## A search of crystals of space group P-4m2 for a specified minimum direct gap

We screen 13 crystals of space group P-4m2 for a minimum direct gap of 0.81 eV, allowing 0.07 eV, with sequential PBEsol calculations in the unnamed code. Earlier calculations provide the formation energy of each candidate, listed in the following table.

```
candidate,formation energy (eV/atom)
AlGaIn2P4,-0.3329
MgCdTe2,-0.6008
GeSn3O8,-1.6342
Zn2SeS,-0.7403
CdZnS2,-0.7212
ZrTiCo2As2,-0.9026
MgZnSe2,-0.9297
AlGa7Sb8,-0.1195
Al3CuAs2Se2,-0.5085
ZrTiCo2Bi2,-0.4109
Mg2ZnCdO4,-1.9290
MgZnS2,-1.1147
ZrSi3O8,-2.9001
```

The choice of candidates follows a trend seen in earlier results for crystals of space group P-4m2. In these, a higher formation energy usually comes with a smaller minimum direct gap.

Our first calculation, for MgCdTe2, gives 1.43 eV. The result lies above the target, which points to AlGa7Sb8 with its higher formation energy of -0.1195 eV/atom. It yields 0.15 eV. From a straight line through the two most recent results, the target corresponds to a formation energy of about -0.3677 eV/atom. The closest remaining crystal is AlGaIn2P4 (-0.3329 eV/atom), with a result of 1.26 eV. The search does not yield a crystal. By the guiding rule and the computed results, a suitable crystal has a formation energy above -0.3329 eV/atom and below -0.1195 eV/atom. None of the candidates left untried meets this condition. The nearest value among the results belongs to AlGaIn2P4 and amounts to 1.26 eV.